To see where the mean nearest-neighbour distance of BaGaGeH (P3m1) comes to 2.178 Å within 0.001 Å, I varied the biaxial strain in the (11-20) plane and calculated each case with r2SCAN in GPAW. Runs are possible only at 0, +1.5, +3 and +4.5 %.

I began with 0 %, which gave 2.163 Å.

The last result was too low, and since stretching a crystal usually moves its atoms apart, +3 % was the sensible next setting. That run gave 2.178 Å.

That falls within the tolerance, so I did not need further runs. It took two runs in all.